**Which of the crystals of space group Amm2 has the wanted volume per atom**

Which of 14 crystals of space group Amm2 gives a volume per atom of 19.7 Å³? We accept results within 0.9 Å³. Calculations use PBE in the unnamed plane-wave code, one candidate at a time. The table below gives the known mean atomic mass of each candidate.

<table>
<tr><th>candidate</th><th>mean atomic mass (u)</th></tr>
<tr><td>ZrTiGe4</td><td>71.60</td></tr>
<tr><td>Nb2SiO3</td><td>43.65</td></tr>
<tr><td>HfO2</td><td>70.16</td></tr>
<tr><td>BaHfH6</td><td>40.23</td></tr>
<tr><td>BeSi</td><td>18.55</td></tr>
<tr><td>Ge2Sb2Se</td><td>93.55</td></tr>
<tr><td>AuW2N3</td><td>101.11</td></tr>
<tr><td>Mg6NbSi</td><td>33.35</td></tr>
<tr><td>SiB6</td><td>13.28</td></tr>
<tr><td>Be2Se3</td><td>50.99</td></tr>
<tr><td>Ge3I</td><td>86.20</td></tr>
<tr><td>CaMg6V</td><td>29.61</td></tr>
<tr><td>In4BiSb3</td><td>129.19</td></tr>
<tr><td>PbS</td><td>119.63</td></tr>
</table>

For crystals of space group Amm2, earlier results link mean atomic mass and volume per atom. A higher mean atomic mass usually means a larger volume per atom. The choice follows that link. We start with PbS. The result is 27.1 Å³. This is too high. So we pick a crystal with a lower mean atomic mass: Ge3I, at 86.20 u. It gives 29.1 Å³. The rule of thumb fails for Ge3I. Its result moved away from the target, so the mean atomic mass is not the whole story. Since the value is too high, we look for a lower mean atomic mass. Be2Se3 has 50.99 u. It gives 19.7 Å³. This crystal meets the target of 19.7 Å³ within the tolerance. We stop here, after three runs.